### Searching crystals that contain scandium for a target band gap

We search 9 crystals that contain scandium for one with a band gap of 3.307 eV, within 0.100 eV, computing candidates one by one with PBEsol in Quantum ESPRESSO 7.5. From earlier calculations, the formation energy of every candidate is already known:

```
candidate,formation energy (eV/atom)
YSc4N5 (I4/mmm),-2.011
ScTe (rock salt),-1.164
Sc6CoTe2 (P-62m),-0.712
Sc3Al3Ga2N8 (Pm),-1.339
YScO3 (R3c),-3.642
BaSc2ZrO6 (P2_1/c),-3.279
La2ScAlO6 (P4/mcc),-3.479
LaScO3 (P3m1),-3.421
YSc4InN6 (C2/m),-1.649
```

Guiding the search is a trend seen earlier in crystals that contain scandium, whose members with a higher formation energy mostly show a smaller band gap.

Starting from ScTe, the calculated band gap is 0.000 eV.

Since the result falls short, the next pick has a lower formation energy: BaSc2ZrO6 at -3.279 eV/atom, yielding 3.241 eV.

Here the search ends, since this is the crystal that was looked for.